AlBN2 (P3m1): finding the right share of Al replaced by In for a target lattice parameter c

Goal for AlBN2 (P3m1): find the share of Al replaced by In at which its lattice parameter c reaches 5.07 Å, within 0.03 Å. We calculate this with LDA in GPAW. The available settings are limited to 0, 33.3, 66.7 and 100 %, and the answer must be sought among these.

We started at 100 % and got 5.14 Å.
Since the first run already used an extreme setting and its value was too high, the search can only move one way. 33.3 % is next and gives 4.80 Å.
The results at 33.3 % and 100 % fall on either side of the target, so we picked 66.7 % in between: 4.97 Å.
The target of 5.07 Å falls between the results for 66.7 % and 100 %, two neighbouring settings, but neither is within the tolerance. The closest is 100 %, at 5.14 Å. A straight line between the two results reaches 5.07 Å at about 86 %.